Searching crystals that contain hafnium for a target maximum zone-centre phonon frequency without LO shift

For 8 crystals that contain hafnium, a maximum zone-centre phonon frequency without LO shift of 822 cm⁻¹ is sought, within 20 cm⁻¹. One candidate at a time is calculated, using MACE-MPA-0 in MACE. Known values of mean atomic mass are given for all candidates in the following table.

```
candidate	structure	mean atomic mass (u)
HfCuPbO4	I4mm	73.3
Hf2In2O7	C2/m	63.5
Hf2TaNiSi4	Pm	88.6
HfCo6Si3Ge3	P-6m2	64.2
HfTiSiGe	P2_1/m	81.8
Sr3HfSnO7	I4mm	56.0
KLaZrHfO6	F-43m	54.4
KScHf2O6	I-42m	53.7
```

It has been found for crystals that contain hafnium that, where the mean atomic mass is higher, the maximum zone-centre phonon frequency without LO shift is mostly lower. This guides the search.

1. The first choice is HfCuPbO4, with a result of 649 cm⁻¹.
2. Too low a value is found. Next comes Hf2In2O7, whose mean atomic mass is lower, at 63.5 u. The result is 824 cm⁻¹.

This crystal meets the requirement. The search is finished after two runs.